The question is which of 13 films that contain magnesium has an ionisation energy of 6.6 eV, within 0.1 eV. The ionisation energy is calculated with PBEsol in VASP, one candidate at a time. Structures came from an earlier relaxation with PBE.

The table below lists the band gap of each candidate, as known from earlier calculations.

```
candidate        crystal structure                     film  band gap (eV)
NaMgAs(001)                 P4/nmm                   21.6 Å            0.9
MgS(10-10)                  P6_3mc                    7.0 Å            2.7
MgZnCdO3(11-20)               P3m1                   10.1 Å            1.0
MgZnSe2(11-20)                 R3m                   16.6 Å            1.8
Mg2ZnO3(001)                  Immm                   13.6 Å            1.4
MgZn2O3(010)                     –  15 Å, Zn at the surface            1.5
Mg2SiSnN4(100)                 I-4                    4.7 Å            0.7
Sr2MgB2O6(100)                C2/m                    4.0 Å            2.7
MgCdTe2(11-20)                P3m1                    7.0 Å            2.1
MgSiP2(010)                 Pna2_1                    4.0 Å            1.7
Mg3ZnO4(11-20)                R-3m                    7.6 Å            1.3
MgV2O6(010)                   C2/m                    6.9 Å            2.8
MgGeO3(001)                   C2/c                   10.3 Å            2.0
```

Going by earlier results for films that contain magnesium, those with a larger band gap mostly have a higher ionisation energy. This guides which one to try.

For NaMgAs(001), the first candidate, the calculation gives 3.0 eV.

Too low. Moving to a larger band gap, the next candidate is MgV2O6(010) at 2.8 eV, giving 7.5 eV.

That is too high, so a crystal with a smaller band gap comes next: MgCdTe2(11-20), whose band gap is 2.1 eV. It gives 5.7 eV.

With the last result too low, MgS(10-10) follows (band gap 2.7 eV, which is larger), and it gives 6.6 eV.

Close enough: this is the crystal that was wanted.